**Share of Hf replaced by Zr as a means of setting the mean nearest-neighbour distance of Hf3N4 (Fd-3m)**

For Hf3N4 (Fd-3m), we seek the share of Hf replaced by Zr that yields a mean nearest-neighbour distance of 2.1167 Å to within 0.0006 Å, by means of PET-OMat-S calculations in UPET 0.3.1. The settings considered here are limited to 0, 16.7, 50, 83.3 and 100 %.

The first calculation, at 16.7 %, gives 2.1179 Å.

With the result too high and only one point available, the trend cannot be inferred, so we also calculate at 50 %, obtaining 2.1318 Å.

The last step moved in the wrong direction, so the next run is at 0 %, on the other side. It gives 2.1163 Å.

The result agrees with 2.1167 Å to within the tolerance, so the search ends here, after three runs in total.

The interpolated setting for exactly 2.1167 Å is approximately 4.2 %.

The runs are tabulated below in the order in which they were made.

| share replaced (%) | mean nearest-neighbour distance (Å) |
|---|---|
| 16.7 | 2.1179 |
| 50 | 2.1318 |
| 0 | 2.1163 |